# Which of the crystals of space group P-3m1 has the desired elastic constant C12?

Which of 12 crystals of space group P-3m1 has an elastic constant C12 of 66 GPa, within 3 GPa? To find out, the elastic constant C12 is calculated for one candidate at a time with PBE in the unnamed code.

Earlier calculations give the mean nearest-neighbour distance of each candidate, and these values are listed in the table below.

```
candidate   mean nearest-neighbour distance (Å)
LuYAl2O6                                 1.9442
GaIn2SbAs2                               2.8334
Ru2W                                     2.6163
YGa2N3                                   2.2264
SnPb2Se3                                 3.0721
Zn2PbSe2S                                2.7279
Mn3CdTe4                                 2.8927
LuInCu2O4                                1.9360
Hg2PbSe2S                                2.8935
ScGaCu2O4                                1.9065
Cd2PbSe2S                                2.8694
CuAuSn2                                  2.7188
```

Among crystals of space group P-3m1, a larger mean nearest-neighbour distance has mostly gone together with a lower elastic constant C12 in earlier results, and the search uses this to decide which candidate to try. Taking Zn2PbSe2S first, we obtain 52 GPa. The result falls short of the target. We therefore choose Ru2W, with its smaller mean nearest-neighbour distance of 2.6163 Å, and the calculation gives 254 GPa. A linear estimate from the last two results places the target at a mean nearest-neighbour distance of roughly 2.7202 Å. Among those left, CuAuSn2, with 2.7188 Å, is nearest, and its result is 67 GPa. This crystal is therefore the one the search was looking for.